**Selecting from crystals that contain germanium by their densities**

Which of 14 crystals that contain germanium has a density of 9.557 g/cm³, within 0.200 g/cm³? To find out, the density is calculated with MACE-MPA-0 in MACE for one candidate at a time. The following table gives the mean atomic mass, known already, for all candidates.

```
candidate       structure  mean atomic mass (u)
Ta2GeSnC2            P3m1                 96.21
SiGe2Sn               R3m                 73.01
VCo2Pt2Ge           P-6m2                105.27
CoPtSiGe           Pmn2_1                 88.68
Si6GeSn2C7           Imm2                 35.16
SiGe4Sn3               Cm                 84.34
CdGeO3                R-3                 46.61
Co8Si3Ge               Pm                 52.36
HgGeN2               P3m1                 75.31
Si2Ge3SnPbC            Pm                 76.50
ZrHfGe2S8            Immm                 55.95
Ti2Si3Ge               C2                 42.10
PdGeAs       half-Heusler                 84.66
Si3Ge4Sn            P-43m                 61.69
```

Earlier results for crystals that contain germanium show that those with a higher mean atomic mass mostly have a higher density. This trend guides the choice of candidates.

We begin with Ti2Si3Ge, which gives 4.813 g/cm³.

With the last value too low, SiGe4Sn3 is taken next, as its mean atomic mass (84.34 u) is higher. The calculation yields 5.120 g/cm³.

This is too low, so a crystal with a higher mean atomic mass comes next: VCo2Pt2Ge, with 105.27 u. It gives 12.657 g/cm³.

According to a straight line through the two most recent results, the target corresponds to a mean atomic mass of about 96.66 u. Of the crystals not yet calculated, Ta2GeSnC2, with 96.21 u, lies nearest, and it gives 9.494 g/cm³.

With this result inside the tolerance, the search among the crystals stops here.